This entry documents a search among 14 films that contain cerium for a density of states near the Fermi level of 3.1 states/eV per atom (tolerance 0.1 states/eV per atom), evaluating candidates individually with PBEsol in VASP.

The table below lists, for each candidate, the mean nearest-neighbour distance obtained in earlier calculations.

```
candidate,crystal structure,film,mean nearest-neighbour distance (Å)
CeAgSb2(100),P4/nmm,4.4 Å,2.864
CeHfN2(110),P4/mmm,9.5 Å,2.266
CeZnSbO(100),P4/nmm,8.2 Å,2.417
Ce2PTe(001),–,"12 Å, P at the surface",2.930
Ce2AlFe2Si(100),–,"8 Å, Al at the surface",2.426
CeTe(001),rock salt,6.2 Å,3.131
Ce2TeN(001),–,"12 Å, N at the surface",2.518
CeRh2P2(100),P4/nmm,8.2 Å,2.436
CeNi2B2C(100),I4/mmm,3.6 Å,1.807
Ce2ZnCu3(010),Cm,8.8 Å,2.593
CeIr2Si2(100),I4/mmm,4.1 Å,2.422
CeS(110),rock salt,9.9 Å,2.760
CeNi2Ge2(100),I4/mmm,8.2 Å,2.434
Ce2TeS(001),–,"12 Å, S at the surface",2.924
```

The choice of candidate is guided by earlier results for films that contain cerium: where the mean nearest-neighbour distance is larger, the density of states near the Fermi level is mostly higher as well. The first candidate is CeNi2Ge2(100), with a density of states near the Fermi level of 1.6 states/eV per atom. Too low, so the search moves to a larger mean nearest-neighbour distance. Ce2TeS(001), with 2.924 Å, gives 3.9 states/eV per atom. A straight line through the last two results puts the target at a mean nearest-neighbour distance of about 2.754 Å. Of the remaining candidates, CeS(110) comes nearest (2.760 Å) and gives 3.1 states/eV per atom. The result is close enough to 3.1 states/eV per atom, so this is the crystal that was looked for. The search took three runs.